The task is to find the biaxial strain in the (001) plane at which NbBiBr8 (C2/m) has a strain normal to the plane of -1.1 %, to within 0.1 %. The answer is sought through PBE+D3(BJ) calculations in GPAW. Results can be obtained at -1.5, -0.75, +0.75 and +1.5 % and at no other setting.

The first calculation, at -1.5 %, yields 1.0 %. The last value was too high, and a crystal that is stretched in a plane usually gets thinner across it. Accordingly, -0.75 % is tried next and yields 0.5 %. The straight line through the two most recent results meets the target at about +1.65 %. The nearest possible setting is +1.5 %, and it gives -1.1 %. The result meets the target within the tolerance, and the search stops here, after three runs.